At which biaxial strain in the (001) plane does the volume per atom of La3YO6 (Cm) come to 15.41 Å³, within 0.05 Å³? PET-OMat-S calculations in UPET 0.3.1 were used to find out. Only the settings -2, -1, 0, +1 and +2 % were available for runs.

At +2 %, the initial run yielded 16.40 Å³.

Because stretching a crystal usually gives it more volume, and because the value so far was too high, the search continued with 0 %. This run gave 15.91 Å³.

A linear estimate from the last two results put the target at about -2.0 %. The run was made at -2 %, the closest setting, and gave 15.44 Å³.

This was within the tolerance, and the search ended after three runs.